**Finding the biaxial strain in the (010) plane at which Ti2CoNiSi2 (Amm2) has the desired density**

To find the biaxial strain in the (010) plane at which Ti2CoNiSi2 (Amm2) has a density of 5.77 g/cm³ (within 0.02 g/cm³), I ran MACE-MPA-0 calculations in MACE. The set of possible settings is fixed: -3, -1.5, 0, +1.5 and +3 %.

I started at 0 %, which gives 5.71 g/cm³. So far the value is too low. The next setting follows from the fact that stretching a crystal usually lowers its density, which points to -1.5 %. Its result is 5.80 g/cm³. The search ends without a match. The results for -1.5 % and 0 %, which are adjacent settings, bracket 5.77 g/cm³, yet both miss the tolerance. Best is -1.5 % with 5.80 g/cm³, and interpolating linearly gives about -1.0 %.